Find the biaxial strain in the (001) plane at which ZrI4 (P-43m) has an in-plane stress of -0.15 GPa, within 0.03 GPa. The runs use rev-vdW-DF2 in VASP. We may compute the crystal at -2, -1, +1 and +2 % and at no other setting.

Run 1, at +1 %, gives 0.12 GPa.

With the value too high and given that more stretching needs more tensile stress, the search moves to -1 %. Result: -0.14 GPa.

This is within the tolerance, and the search stops here, after two runs.